I looked for the thickness of a film with (10-10) faces that gives CdTe (wurtzite) a minimum direct gap of 1.590 eV, allowing 0.030 eV either way. The calculations use MS2 in GPAW. The crystal structures were relaxed beforehand with PBEsol, not with the method used here. The available runs cover 4, 7.9, 11.9 and 15.8 Å and nothing in between.

I start at 4 Å and get 1.944 eV. My first run used a setting at one end of the available range, and the value came out too high. That left only the settings on one side. I ran 7.9 Å next, and it gave 1.589 eV. That is close enough, so no further runs were needed.